# The formation energy of crystals of three elements and the search for a target value

The task here is to find, among 15 crystals of three elements, a crystal whose formation energy is −1.3339 eV/atom within 0.1000 eV/atom. Each candidate is calculated in turn with MACE-MPA-0 in MACE 0.3.16. The table below lists the mean nearest-neighbour distance of each candidate, as known from earlier calculations.

| candidate | structure | mean nearest-neighbour distance (Å) |
|---|---|---|
| Hf3C2N | P-3m1 | 2.280 |
| TaAsP | C2/m | 2.488 |
| GaAgTe2 | R3m | 2.682 |
| PdPtAs4 | P-1 | 2.453 |
| V3Zn8Pt | P4/mmm | 2.707 |
| InAlN2 | I-42d | 1.972 |
| LiAg3I4 | C2/m | 3.038 |
| FeNi2Pt | Heusler | 2.545 |
| Al7BN8 | Cm | 1.802 |
| CaZn3S4 | Amm2 | 2.389 |
| HfRuB | P-62m | 2.422 |
| ScAl3O6 | P-3m1 | 1.909 |
| Ta5WC6 | Cmmm | 2.213 |
| Al3BiO6 | Cm | 1.877 |
| Na5In3O4 | I4/mmm | 2.273 |

We know from earlier results that, within crystals of three elements, a larger mean nearest-neighbour distance usually comes with a higher formation energy, and we let this guide the choice.

For FeNi2Pt, the first candidate, the calculation yields −0.0405 eV/atom.

Too high. Following the rule of thumb, we move to a smaller mean nearest-neighbour distance and calculate InAlN2 (1.972 Å), which gives −0.6885 eV/atom.

To bring the value down, the next candidate is Al7BN8, with a smaller mean nearest-neighbour distance, namely 1.802 Å. Its result is −1.3190 eV/atom.

This is close enough to the target of −1.3339 eV/atom, so this is the crystal we set out to find.